# Finding the strain along [0001] under uniaxial stress that gives LaLuIr6B4 (P6/mmm) the wanted mean nearest-neighbour distance

Using PBE in VASP 6.6.1, we look for the strain along [0001] under uniaxial stress at which LaLuIr6B4 (P6/mmm) reaches a mean nearest-neighbour distance of 2.3894 Å, allowing 0.0020 Å either way. Runs can only be done at the following settings: -3, -1.5, 0, +1.5 and +3 %.

We start at 0 % and get 2.3814 Å.

We know that stretching a crystal usually moves its atoms apart. With the current value too low, that points toward +3 %, which comes out at 2.3985 Å.

A straight line through the last two runs reaches the target at about +1.4 %. The nearest available setting is +1.5 %, which gives 2.3901 Å.

With that, the result is inside the tolerance and no further runs are needed.